For Hf3NbC2N2 (Cm), the aim is a mean nearest-neighbour distance of 2.249 Å, within 0.002 Å, and the quantity to be varied is the strain along [001] under uniaxial stress. The calculations were carried out at the PBE level in VASP. Calculations are, however, available only at -4.5, -3, -1.5 and 0 %, so the answer must be drawn from these settings alone.

We begin at -1.5 %, which gives 2.239 Å. It is known that stretching a crystal usually moves its atoms apart. As the result obtained so far is too low, the search moves accordingly to 0 %, where the value is 2.249 Å. This falls within the tolerance, and the search concludes after two runs.